At which pressure does the density of ScInN2 (R-3m) equal 6.818 g/cm³, within 0.020 g/cm³? Calculations with PBEsol in VASP settle it. The search is limited to 0, 4, 8 and 12 GPa. Runs cannot be made at any other setting.

The first run is at 4 GPa. It gives 6.691 g/cm³. So far the result is too low. Since pressure raises the density, the search moves to 8 GPa. That run gives 6.813 g/cm³. That is close enough to 6.818 g/cm³. No further runs are needed.